Among 12 crystals that contain hafnium, I looked for one with a formation energy of −0.830 eV/atom, within 0.100 eV/atom, calculating the formation energy with PBEsol in SIESTA for one candidate at a time. From earlier calculations, the mean nearest-neighbour distance of every candidate is already known. The values are as follows.

```
candidate,structure,mean nearest-neighbour distance (Å)
HfTiGe2,Pmmn,2.648
ZrHf3CN3,I4mm,2.257
Hf3NbO8,P2/m,2.059
HfWN2,P-6,2.086
HfTiSiGe,Pm,2.569
Ca2HfO4,I4/mmm,2.074
Hf2Nb2N3,R3m,2.207
Zr2HfGeO8,I-42m,1.956
HfTa5C6,P-3m1,2.226
ZrHf5C2N4,C2/m,2.254
HfNbPb2O6,P4/mmm,2.197
HfSnSe4,Cmmm,2.649
```

Earlier results for crystals that contain hafnium show that those with a larger mean nearest-neighbour distance mostly have a higher formation energy. I used this to guide the choice of candidates.

The first candidate was HfTiGe2, for which the formation energy came out as −0.534 eV/atom.

As the value was too high, I moved to HfTiSiGe, whose mean nearest-neighbour distance of 2.569 Å is smaller. It gave −0.763 eV/atom.

The search can stop here, as this crystal matches the target value, −0.830 eV/atom.